Here the task is to find the share of Se replaced by S that brings the density of ThSeO (P4/nmm) to 9.14 g/cm³, with a tolerance of 0.04 g/cm³. The runs are done with SevenNet-0 in SevenNet. Keep in mind that the only settings I am able to compute are 0, 25, 50, 75 and 100 %.

I begin at 0 %, which gives 9.35 g/cm³. My first run used a setting at one end of the range, and the value came out too high. That leaves settings on one side only, so I try 50 % next, which gives 8.97 g/cm³. A straight line through the last two runs reaches the target at about 28 %. The nearest setting available is 25 %, which gives 9.16 g/cm³. The result lies within the tolerance of the target, so I am done after three runs.